## The ionisation energy as a criterion for choosing among single layers

We seek, among 14 single layers, a crystal whose ionisation energy is 6.0 eV, to within 0.1 eV. Candidates are calculated one after another with PW91 in GPAW 26.7.0. Previous calculations supply the band gap for all candidates. They are listed below.

```
candidate  band gap (eV)
CaI2                 3.9
GeS                  1.7
ZrHf2S6              1.3
Ga2TeS               1.5
GeI2                 2.1
W3MoTe8              1.1
Ge6Te5S              1.0
GaTe                 1.4
PtS2                 1.7
WSe2                 1.5
HfTe2                0.0
GaN                  1.9
Mg2PbBr6             3.4
CrSBr                0.5
```

Earlier results for single layers show that those with a larger band gap mostly have a higher ionisation energy. This trend guides the choice of the next candidate. The first candidate is W3MoTe8. Its ionisation energy comes out as 4.8 eV. The result falls short of the target. We therefore turn to GeI2, whose band gap of 2.1 eV is larger. Its value is 6.0 eV. This lies within the tolerance. This crystal is the one that was sought.